Search among crystals of space group P3m1 that contain phosphorus for a given elastic constant C12

The aim was to find which of 13 crystals of space group P3m1 that contain phosphorus had an elastic constant C12 of 54 GPa, within 1 GPa. The elastic constant C12 was calculated with PBEsol in the unnamed code, one candidate at a time. Values of the mean nearest-neighbour distance, taken from earlier calculations, were available for all candidates and are listed below.

| candidate | mean nearest-neighbour distance (Å) |
|---|---|
| InB2SbP2 | 2.15 |
| AlInP2 | 2.41 |
| Al2BiP | 2.48 |
| AlIn5As3P3 | 2.54 |
| In6SbAs4P | 2.63 |
| Ga2InBi2P | 2.59 |
| GaB2SbP2 | 2.11 |
| B2PN | 1.69 |
| Al2InSbP2 | 2.43 |
| Al5InP6 | 2.38 |
| AlB2SbP2 | 2.12 |
| Ga3AsPN | 2.18 |
| AlIn2Sb2P | 2.59 |

For crystals of space group P3m1 that contain phosphorus, earlier results showed that the elastic constant C12 was mostly lower where the mean nearest-neighbour distance was larger. The search made use of this.

Calculation began with Al5InP6, whose elastic constant C12 came out at 59 GPa. A result that high called for a larger mean nearest-neighbour distance. The next candidate, Al2BiP, with a mean nearest-neighbour distance of 2.48 Å, gave 40 GPa. The linear estimate from the last two results pointed to a mean nearest-neighbour distance of about 2.41 Å, and AlInP2, whose mean nearest-neighbour distance was 2.41 Å, came closest of the remaining crystals. It gave 54 GPa. With this result, the crystal that had been sought was found after three runs.